Calculations with PBEsol, performed in the unnamed code for one candidate at a time, are used to find which of 12 crystals of space group C2/m has a density of 13.6 g/cm³ to within 0.2 g/cm³.

The mean atomic mass of each candidate is already known and is listed below.

```
candidate,mean atomic mass (u)
CaMgCdO3,37.46
HfNb2N3,67.72
Y3Sc2InN6,46.29
AlGa2Au3O6,71.11
HfTiSi4,56.45
HfGeO4,52.52
Y2ScAu3O6,75.81
WMo2,125.25
Zn6Se5S,68.27
Mo6C5,57.80
PbSbS2Br,94.60
CsTlO,117.76
```

For crystals of space group C2/m, earlier results indicate that the density is mostly higher where the mean atomic mass is higher. This trend is used to choose the next candidate. The search begins with HfNb2N3, which gives 10.4 g/cm³. The value is below the target. A higher mean atomic mass is therefore sought, and PbSbS2Br (94.60 u) is calculated next, giving 5.7 g/cm³. Contrary to expectation, the result for PbSbS2Br moves away from the target. Since the mean atomic mass does not account for everything, the search is continued. Since the result is too low, the search moves to a higher mean atomic mass. The candidate WMo2, whose mean atomic mass is 125.25 u, gives 13.5 g/cm³. The search among the crystals is therefore complete, with this crystal meeting the target of 13.6 g/cm³.